# Choice of the biaxial strain in the (001) plane for a prescribed volume per atom of Fe8Co7Ni (P4/mmm)

For Fe8Co7Ni (P4/mmm), the biaxial strain in the (001) plane required for a volume per atom of 11.70 Å³ within 0.01 Å³ is located by successive MEAM runs in LAMMPS. Calculations are available only at the following settings: -1, 0, +1 and +2 %.

Starting at -1 %, the calculation returns 11.61 Å³. The result so far is too low. Given that stretching a crystal usually gives it more volume, 0 % is chosen next and yields 11.65 Å³. The linear estimate is +1.2 %. The nearest setting, +1 %, is calculated next and gives 11.70 Å³. The target of 11.70 Å³ is thus reached within tolerance after three runs.

The following table gives each run described above, in the order in which it was made.

| strain (%) | volume per atom (Å³) |
|---|---|
| -1 | 11.61 |
| 0 | 11.65 |
| 1 | 11.70 |